For W4TeSe7 (Pm), the biaxial strain in the (001) plane giving an in-plane stress of 2.33 GPa within 0.30 GPa is sought by calculation (PET-OMat-S+D3(BJ), UPET). Settings that can be run are limited to -1.6, -0.8, +0.8 and +1.6 %.

The first calculation, at -0.8 %, yields -1.72 GPa.

With the value too low, +1.6 % is taken next, since more stretching needs more tensile stress. Obtained: 3.16 GPa.

Bracket -0.8 % to +1.6 %. Intermediate run at +0.8 %: 1.60 GPa.

+0.8 % and +1.6 % are adjacent settings. The target 2.33 GPa lies between their results, but neither is within tolerance. Closest: +0.8 %, with 1.60 GPa. Linear interpolation between the two reaches the target at about +1.17 %.